Calculations with LDA (GPAW) were run on one candidate after the other to find which of 9 sheets that contain tellurium has an effective electron mass of 0.40 mₑ, with a tolerance of 0.01 mₑ. Before these calculations, the structures had been relaxed with r2SCAN+D3(BJ). The band gap of each candidate, known from earlier calculations, is listed in the following table.

\begin{tabular}{lrr}
\hline
candidate & form & band gap (eV) \\
\hline
BiSb5Te7Se2 & single layer & 0.62 \\
Ga4TeSeS2 & single layer & 1.28 \\
WTeSe & 2 layers & 0.82 \\
In4TeSeS2 & 2 layers & 0.96 \\
Sb6Te4Se4S & 2 layers & 0.39 \\
Bi3SbTe3Se3 & 2 layers & 0.45 \\
BiSb3Te5Se & 2 layers & 0.42 \\
W3MoTeS7 & single layer & 1.59 \\
BiSb5Te9 & 2 layers & 0.47 \\
\hline
\end{tabular}

The choice of candidates was guided by earlier results for sheets that contain tellurium, in which those with a larger band gap mostly show a larger effective electron mass. Calculation starts with BiSb3Te5Se, which gives 0.09 mₑ. Below target. Next is W3MoTeS7, chosen for its larger band gap (1.59 eV), with the result 0.40 mₑ. Because this result lies within the tolerance, this crystal is the one sought, identified after two runs.